Search over biaxial strain in the (0001) plane for a prescribed density of WMoSe4 (P-6m2)

Target: density of WMoSe4 (P-6m2) equal to 8.30 g/cm³, tolerance 0.01 g/cm³. Variable: biaxial strain in the (0001) plane. Method: LDA. Program: SIESTA 5.4.2. Runs are available only at the following settings: -0.75, 0, +0.75 and +1.5 %.

At 0 %, the calculated value is 8.40 g/cm³. Because stretching a crystal usually lowers its density, and the value obtained so far is too high, the search moves to +1.5 %. This run gives 8.20 g/cm³. A straight line through the two most recent results crosses the target at approximately +0.75 %. Calculated at +0.75 %: 8.30 g/cm³. This is within the tolerance, and the search ends.

Each run described above appears below, ordered by time of execution.

| strain (%) | density (g/cm³) |
|---|---|
| 0 | 8.40 |
| 1.5 | 8.20 |
| 0.75 | 8.30 |